Which of 11 crystals that contain selenium has an effective electron mass of 0.429 mₑ, within 0.020 mₑ? We answer this by calculating one candidate at a time with SCAN in VASP. We begin from values obtained in earlier calculations. The band gap of each candidate is shown below.

```
candidate,structure,band gap (eV)
Ca3SeS2,P-6m2,2.322
Ge2SeSO6,Pm,3.147
PbSe,rock salt,0.567
Mg2BeCd2HgSe6,Pm,1.465
Mg2PbTe2Se,Imm2,1.506
La2HSeSF,P3m1,2.342
Au3AsSe3,R3c,1.268
Pb4Se3S,P-6m2,1.328
MgCd2Se3,Imm2,1.634
CaMg2Se3,P-3m1,2.877
NbAu3Se4,P-43m,0.555
```

Earlier results for crystals that contain selenium show that those with a larger band gap mostly have a larger effective electron mass. This guides the choice of the next candidate.

For NbAu3Se4, the first candidate, the effective electron mass is 0.171 mₑ.

Since we are below the target, we move to a larger band gap. MgCd2Se3, at 1.634 eV, gives 0.142 mₑ.

MgCd2Se3 does not follow the rule of thumb: its result lies further from the target. This shows that the band gap is not all that matters. The search continues. Since we are below the target, we move to a larger band gap. CaMg2Se3, at 2.877 eV, gives 0.411 mₑ.

The search is complete: this is the crystal we were after, found after three runs.